Among 13 crystals that contain lithium, which reaches an effective electron mass of 0.35 mₑ to within 0.02 mₑ? FLEUR MaX-R8.1 calculations with WC, one candidate at a time, will tell. Relaxation of the structures had been done earlier, with PBEsol. For every candidate, the band gap is already available from previous calculations and is listed below.

| candidate | structure | band gap (eV) |
|---|---|---|
| LiBr | wurtzite | 4.84 |
| NaLiHgTe2 | P-4m2 | 0.32 |
| RbLiS | P4/nmm | 2.88 |
| NaLiS | P4/nmm | 3.11 |
| Li3N | P6/mmm | 1.07 |
| Li3Sb | P6_3/mmc | 0.42 |
| Li4NCl | R-3m | 1.70 |
| LiYTe2 | R-3m | 0.74 |
| NaLi2Bi | Heusler | 0.40 |
| LiCrO2 | R-3m | 0.90 |
| Na4LiF5 | R-3m | 6.42 |
| Na3LiH4 | Pm-3m | 3.44 |
| Na3Li2F5 | R-3m | 6.87 |

The band gap serves as a guide here, since earlier results for crystals that contain lithium show that a larger band gap mostly comes with a larger effective electron mass. We start with Na3LiH4 and obtain 0.63 mₑ. Too high, so next comes a crystal with a smaller band gap: LiCrO2, at 0.90 eV. It gives 1.15 mₑ. LiCrO2 breaks the rule of thumb: its result lies further from the target, so more than the band gap plays a part. Since that is too high, NaLiHgTe2, with a smaller band gap of 0.32 eV, is next. Result: 0.06 mₑ. Linear estimate: band gap ≈ 0.47 eV. Closest remaining candidate: Li3Sb, at 0.42 eV. Result: 0.28 mₑ. Since that is too low, LiYTe2, with a larger band gap of 0.74 eV, is next. Result: 0.36 mₑ. The target is met by LiYTe2, at 0.36 mₑ, found after five runs.